**Finding the share of Ga replaced by Al that gives GaInN2 (Cm) a target band gap**

This search looks for the share of Ga replaced by Al that brings the band gap of GaInN2 (Cm) to 0.9 eV, to within 0.1 eV, using PBEsol calculations in Quantum ESPRESSO. Only the settings 0, 33.3, 66.7 and 100 % are supported for runs.

The search starts at 33.3 %, where the result is 0.6 eV.

The value is below the target, and the direction is not yet known. A second run is made at 66.7 %, giving 0.9 eV. The target of 0.9 eV is met within the tolerance after two runs.